Which of 14 crystals of space group Im-3m has a volume per atom of 10.62 Å³, to within 0.60 Å³? Calculations with PBEsol in GPAW 26.7.0, one candidate at a time, answer this.

For every candidate, the mean atomic mass is known in advance and is listed below.

| candidate | mean atomic mass (u) |
|---|---|
| LaY3Al4O12 | 35 |
| NiHg4 | 172 |
| Ca3Au8 | 154 |
| AgTe3 | 123 |
| Hg4Pt | 199 |
| Ti3AlCo4 | 51 |
| Zn4Ni | 64 |
| Ta3In5 | 140 |
| AlGa3Ir4 | 126 |
| Ti4Al6Co7 | 45 |
| Ta3NbAl12 | 60 |
| AgSe3 | 86 |
| Y4Cd3Hg | 112 |
| Ni7Ru | 64 |

Previous results for crystals of space group Im-3m point to a trend: a higher mean atomic mass mostly comes with a larger volume per atom. The search follows this trend.

We start with NiHg4, which gives 21.94 Å³.

The result is too high. Choosing a lower mean atomic mass, we take Zn4Ni, whose mean atomic mass is 64 u, and get 16.07 Å³.

Since the value is too high, a crystal with a lower mean atomic mass comes next. That is LaY3Al4O12, at 35 u, and it yields 10.20 Å³.

This is the crystal we were looking for, so the search ends here.